# Searching crystals of space group P-6m2 for a given mean nearest-neighbour distance

Among 13 crystals of space group P-6m2, we look for one with a mean nearest-neighbour distance of 2.91 Å ± 0.03 Å. Candidates are calculated one by one with PET-MAD-S 1.6 in UPET. Each candidate's mean atomic mass, known in advance, is given below.

```
candidate	mean atomic mass (u)
Zr2NbN3	52.9
Ti7Nb2	57.9
TiNbCN	41.7
TiTa	114.4
ZrV9	55.0
Li4InGe	35.9
Ba2Ag2BiAs	129.1
CdAg	110.1
SrAlGa	61.4
Na8Li3InPb4	71.8
In6BiSb	127.5
Zr4HgGeC2	82.8
Si2GeSn	61.9
```

Earlier results for crystals of space group P-6m2 show that those with a higher mean atomic mass mostly have a larger mean nearest-neighbour distance. This guides the choice.

For Si2GeSn, the first candidate, the mean nearest-neighbour distance is 2.46 Å. To raise the result, the next crystal has a higher mean atomic mass: CdAg, 110.1 u, giving 2.92 Å. This crystal meets the target 2.91 Å, and the search ends.